### Screening crystals that contain sulfur by band gap

Find one of 9 crystals that contain sulfur whose band gap is 0.70 eV, within 0.06 eV. You compute the candidates one after another using PBEsol in PySCF 2.15.1. The crystal structures were relaxed with HSE06 before these calculations. The table below lists the mean atomic mass of every candidate, which is already known.

```
candidate	structure	mean atomic mass (u)
AgGaS2	P3m1	60.4
Al2GaAg3S6	P31m	53.3
RbKS	P4/nmm	52.2
AlGa2Ag3S6	P31m	56.9
CsRbS	P4/nmm	83.5
AlAgS2	P3m1	49.7
LaNbS4	C2/c	60.0
La2TaNbS8	C2	67.3
RbLiS	P4/nmm	41.5
```

Past results for crystals that contain sulfur guide the search. In these crystals a higher mean atomic mass mostly means a smaller band gap. The search begins with RbLiS. The calculation yields a band gap of 2.64 eV. The result lies above the target. You move to a higher mean atomic mass and pick La2TaNbS8 (67.3 u), which yields 0.52 eV. A linear estimate from the last two results points to a mean atomic mass near 65.1 u. The closest remaining candidate is AgGaS2 (60.4 u), which yields 0.72 eV. The value is close enough to 0.70 eV, so this crystal is the answer.